Locating a required longitudinal speed of sound among crystals of space group Pm-3m

Task: search 13 crystals of space group Pm-3m for a longitudinal speed of sound of 3.9 km/s within 0.2 km/s, running r2SCAN in the unnamed code for one candidate at a time. Start from mean nearest-neighbour distance, known for each candidate from earlier calculations.

| candidate | mean nearest-neighbour distance (Å) |
|---|---|
| Ti3SnC | 2.290 |
| WO | 2.058 |
| Ca3SiN | 2.590 |
| Ti3NbC4 | 2.186 |
| VO | 1.946 |
| Sc3HfN4 | 2.248 |
| Ca3GeN | 2.594 |
| Ca3VSe4 | 2.899 |
| BaB6 | 1.954 |
| Y4Bi3Sb | 3.146 |
| HfTa3C4 | 2.250 |
| Y4BiSb3 | 3.118 |
| Yb4SeS3 | 2.815 |

Earlier results for crystals of space group Pm-3m show mean nearest-neighbour distance and longitudinal speed of sound mostly moving in opposite directions: a larger mean nearest-neighbour distance, a lower longitudinal speed of sound. The next candidate is chosen accordingly. First, BaB6. Its longitudinal speed of sound comes out as 8.8 km/s. The result is above the target, so we move to a larger mean nearest-neighbour distance and take Ca3VSe4, at 2.899 Å. Result: 5.1 km/s. Since the value is too high, Y4Bi3Sb follows, its mean nearest-neighbour distance being larger at 3.146 Å. It yields 3.9 km/s. This is the one looked for. It agrees with 3.9 km/s within the tolerance.